# Choice of biaxial strain in the (0001) plane to reach a specified density for WMoTe4 (P-6m2)

This section determines, by rev-vdW-DF2 calculations in VASP 6.6.1, the biaxial strain in the (0001) plane that brings the density of WMoTe4 (P-6m2) to 8.667 g/cm³ with a tolerance of 0.010 g/cm³. Runs may be carried out at -1.5, -1, -0.5 and 0 %, and at no other settings.

The search begins at 0 %, where the value is 8.607 g/cm³. It is known that stretching a crystal usually lowers its density. With the present value too low, the search therefore moves to −0.5 %, which returns 8.670 g/cm³.

This is within tolerance of the target, so the search ends here. Interpolation between the results puts the setting for exactly 8.667 g/cm³ at approximately −0.476 %.